For Al6CuIr (P-6m2), the mean nearest-neighbour distance depends on the pressure. The aim is a mean nearest-neighbour distance of 2.5239 Å, within 0.0020 Å. We calculate it with RPBE in VASP 6.6.1. Calculations are available only at the following settings: 0, 1.5, 3 and 6 GPa.

At 6 GPa, the starting point, the value is 2.4815 Å.
The current value is too low. We recall that pressure usually brings the atoms closer together. This points to 3 GPa as the next setting, and the calculation gives 2.5008 Å.
A straight line through the two latest results suggests about -0.6 GPa. Since 0 GPa is the nearest setting, we run there. It gives 2.5226 Å.
The result is close enough to 2.5239 Å. The search is complete after three runs.